**A crystal of required maximum zone-centre phonon frequency without LO shift, sought among crystals that contain niobium**

Among 12 crystals that contain niobium, one is sought whose maximum zone-centre phonon frequency without LO shift lies within 20.0 cm⁻¹ of 251.6 cm⁻¹. The maximum zone-centre phonon frequency without LO shift is obtained candidate by candidate from PET-OMat-S calculations in UPET 0.3.1. Earlier calculations give the bulk modulus of every candidate, as set out in the following table.

```
candidate    structure  bulk modulus (GPa)
Zr2HfNbO8        P-4m2                 166
TaNbRu2           P4mm                 219
TaNbSbAs            Pc                 146
NbWSi4            C2/m                 190
NbCr2WN2          P4mm                 302
NbC        zinc blende                 194
YNbFe4           F-43m                 117
Hf3NbFe8          P3m1                 112
NbMnAs2          P-3m1                 102
Hf2Nb3N5          R-3m                 271
NbMoN2             P-6                 296
TaNbP2            Pmm2                 195
```

Earlier results for crystals that contain niobium show that those with a higher bulk modulus mostly have a higher maximum zone-centre phonon frequency without LO shift. This guides the choice of candidate.

The first candidate is NbWSi4, with a maximum zone-centre phonon frequency without LO shift of 392.7 cm⁻¹.

The result exceeds the target. The next candidate is therefore YNbFe4, whose bulk modulus is lower at 117 GPa, and it yields 315.8 cm⁻¹.

The value lies above the target, so NbMnAs2, whose bulk modulus of 102 GPa is lower, is calculated next, giving 251.0 cm⁻¹.

The result falls within the tolerance of the target, so this is the crystal being sought.